### Tuning the strain normal to the plane of PtRh (P4/mmm) by biaxial strain in the (110) plane

The aim is to find the biaxial strain in the (110) plane at which PtRh (P4/mmm) has a strain normal to the plane of −1.27 %, to within 0.20 %. The runs use PBEsol in GPAW. We can only run the calculations at -1.6, -0.8, +0.8 and +1.6 %.

First setting: +1.6 %. Result: −1.79 %. Because a crystal that is stretched in a plane usually gets thinner across it and the current value is too low, the next setting to try is −0.8 %. This yields 0.90 %. A straight line through the last two runs reaches the target at about +1.14 %. The nearest available setting is +0.8 %, which gives −0.90 %. Neither +0.8 % nor +1.6 % gives a result within the tolerance, although the target of −1.27 % lies between them and they are neighbours. The better of the two is +0.8 % with −0.90 %. A straight line through both results crosses the target near +1.13 %.